### Searching crystals that contain barium for a crystal with a wanted band gap

Using GPAW with PBEsol, we calculate the band gap of 11 crystals that contain barium, one at a time, until one reaches 1.994 eV within 0.100 eV. Structural relaxation was done separately, with r2SCAN.

The table below gives the known mean atomic mass of every candidate.

```
candidate            mean atomic mass (u)
BaAsH (R3m)                          71.1
Ba2Bi2O5 (P2_1/c)                    85.8
BaGeO3 (P2_12_12_1)                  51.6
Ba2YNbO6 (Fm-3m)                     55.2
BaSbH (R3m)                          86.7
Ba2CdGeO5 (Pmm2)                     60.0
BaZrS3 (Pnma)                        64.9
BaPt5 (P6/mmm)                      185.5
Ba3HfTi2O9 (Amm2)                    55.3
BaO2 (I4/mmm)                        56.4
Ba2SnPbS4 (P2_1)                     91.1
```

Since earlier results for crystals that contain barium mostly pair a higher mean atomic mass with a smaller band gap, we choose candidates accordingly. Our first calculation, for Ba2YNbO6, yields 2.976 eV. To bring the value down, the search moves to a higher mean atomic mass and takes Ba2Bi2O5 (85.8 u), which gives 1.907 eV. With this result the crystal meets the target of 1.994 eV, and we stop after two runs.